Question: which biaxial strain in the (001) plane gives Al2GaN3 (Cmc2_1) a minimum direct gap of 3.49 eV, within 0.01 eV? It is answered by runs with WC in GPAW 26.7.0. The crystal structures were relaxed beforehand with another method, PBEsol. At settings other than -2.4, -1.6, -0.8 and 0 %, no runs are possible.

Run one is made at 0 % and gives 3.35 eV. Result of the first run: too low, at an extreme setting. That leaves the settings on one side only. Next: −1.6 %, which gives 3.46 eV. From the last two runs, a linear estimate gives about −2.04 %. Of the settings available, −2.4 % is nearest: 3.49 eV. Since this lies within the tolerance of the target value, no further runs are needed.